**Lattice parameter a of ZnSe (zinc blende) versus share of Se replaced by S: search for a target value**

We search for the share of Se replaced by S that brings the lattice parameter a of ZnSe (zinc blende) to 5.56 Å, within 0.01 Å, using PET-OMAD-S calculations in UPET. The available settings are limited to 0, 25, 50, 75 and 100 %.

We start at 75 % and obtain 5.43 Å.

This is too low, and one run does not show which way to go. A second run at 25 % gives 5.56 Å. The result meets the target of 5.56 Å within tolerance, so the search stops here, after two runs.